## Finding the share of Si replaced by P at which Si10GeSn (Cm) reaches a target lattice parameter c

Using UPET 0.3.1 with PET-MAD-S 1.6, we search for the share of Si replaced by P that gives Si10GeSn (Cm) a lattice parameter c of 9.36 Å, accepting any result within 0.01 Å of this value. Within the present set of calculations, the setting can take only the values 0, 3.33, 5 and 10 %, and values in between are not accessible.

The search opens with a run at 0 %, which gives 9.40 Å. With the first run placed at the outermost setting and its result above the target, every remaining candidate lies on one side. The next step is 3.33 %, and it gives 9.38 Å. Drawing a straight line through the two most recent results, we estimate that the target is reached near 6.7 %. We therefore run at 5 %, the closest available setting, and obtain 9.36 Å. With this value inside the tolerance, the search is complete after three runs.

The complete sequence of runs, from the first to the last, is given in the following table.

| share replaced (%) | c (Å) |
|---|---|
| 0 | 9.40 |
| 3.33 | 9.38 |
| 5 | 9.36 |